This search looked among 12 crystals that contain iron for one with a net spin moment per atom of 0.677 μB, within 0.060 μB. Candidates were calculated one after another using LDA in SIESTA 5.4.2. All crystal structures came from an earlier relaxation with PBEsol. The density of states near the Fermi level of each candidate was known from earlier calculations and is listed below.

```
candidate  structure  DOS within 0.2 eV of the Fermi level (states/eV per atom)
NbFePb2O6     P4/mmm                                                       0.33
MnFeBi2O6         R3                                                       0.40
BaHfFeO4        I4mm                                                       0.32
FeCo6Pd         Pmm2                                                       0.95
MnFe2Ni3        P2/m                                                       1.06
BaSc2FeO6        R-3                                                       0.55
FeNi        I4_1/amd                                                       1.05
FeNi5Pt2      P4/mmm                                                       1.33
FePb2N2       I4/mmm                                                       0.66
FePdB           Ima2                                                       0.70
MnFeNiPd        Pmm2                                                       0.98
FeNi       CsCl type                                                       1.65
```

For crystals that contain iron, earlier results indicated that the net spin moment per atom is mostly larger where the density of states near the Fermi level is higher. This was used to pick candidates.

The first candidate was BaHfFeO4, with a net spin moment per atom of 0.349 μB. Being too low, this pointed to a crystal with a higher density of states near the Fermi level. The choice was BaSc2FeO6, with 0.55 states/eV per atom, and it gave 0.200 μB. For BaSc2FeO6, the value moved the wrong way despite the rule of thumb, which showed that the density of states near the Fermi level was not the only factor. The search was continued. To raise the value, a higher density of states near the Fermi level was needed. FeCo6Pd, with a density of states near the Fermi level of 0.95 states/eV per atom, came next and gave 1.548 μB. A straight line through the last two results put the target at a density of states near the Fermi level of about 0.69 states/eV per atom. Of the crystals left, FePdB came nearest (0.70 states/eV per atom), and it gave 0.775 μB. The straight line through the two latest results met the target at a density of states near the Fermi level of about 0.67 states/eV per atom, and FePb2N2, at 0.66 states/eV per atom, was the nearest candidate left. It gave 0.641 μB. This crystal satisfied the target within the tolerance, and no further candidates were checked.